For 10 crystals that contain antimony, the question is which one has a mean nearest-neighbour distance of 2.7722 Å within 0.0200 Å. Runs use r2SCAN with VASP 6.6.1, one crystal at a time. The mean atomic mass is already known for each candidate:

```
candidate     structure  mean atomic mass (u)
Ga4InSb5          I-4m2                 100.3
Bi2SbTe2S         P-3m1                 137.8
Ga4SbAs3           Pmm2                  78.2
Al3GaSb2As2          Pm                  68.0
Al4Sb2AsP          P3m1                  57.2
Na2AgSbBr6        Fm-3m                  75.5
Al3In3Sb4P2        P3m1                  81.2
Bi2Sb2Te3Se3         Pm                 128.1
AlGaIn2SbAs3       Pmm2                  84.1
VRh6Sb           P4/mmm                  98.8
```

Among crystals that contain antimony, a higher mean atomic mass has mostly gone with a larger mean nearest-neighbour distance in earlier results. The choice of the next candidate relies on this, within crystals that contain antimony only.

First candidate: VRh6Sb, giving 2.6630 Å. The result falls short of the target. Next is Ga4InSb5, whose mean atomic mass is higher at 100.3 u, and it gives 2.6817 Å. Too low: the search moves to a higher mean atomic mass, choosing Bi2Sb2Te3Se3 (128.1 u). The result is 2.7687 Å. The search stops here, since this crystal meets the target. Total: three runs.